## Target band gap: a search through crystals that contain tellurium

The question was which of 14 crystals that contain tellurium came to a band gap of 2.62 eV, within 0.10 eV. Candidates were calculated one after the other with HSE03 in VASP 6.6.1. Before these runs, the structures had been relaxed using PBEsol. Listed below is the mean atomic mass of each candidate, known in advance.

```
candidate          mean atomic mass (u)
Mg4Te3Se (P-4m2)                     70
TeSe2 (C2)                           95
Zn4HgTe2Se3 (R3m)                    95
Zn2HgTeS2 (P3m1)                     87
ZnTe (rock salt)                     96
Cd2TeSe (R3m)                       108
PdPtTe4 (P2_1/c)                    135
Hg2TeSe (R3m)                       152
BaBeTe2 (P3m1)                      100
Na2TeBr3Cl3 (R3m)                    58
CdHgTeS (P3m1)                      118
InTe (I4/mcm)                       121
Zn2TeSe (R3m)                        84
K3NaTe2O8 (P-3m1)                    37
```

Previous results for crystals that contain tellurium had shown that the band gap was mostly smaller where the mean atomic mass was higher. This was used to pick candidates. First candidate: TeSe2. Its band gap came out as 0.49 eV. Below target, so the search went to K3NaTe2O8, whose mean atomic mass of 37 u is lower. Result: 3.99 eV. Fitting a straight line to the last two results pointed to a mean atomic mass of about 60 u. Next was Na2TeBr3Cl3, with 58 u, the nearest available. Result: 2.61 eV. That matched the target of 2.62 eV within the tolerance, and the search among crystals stopped here.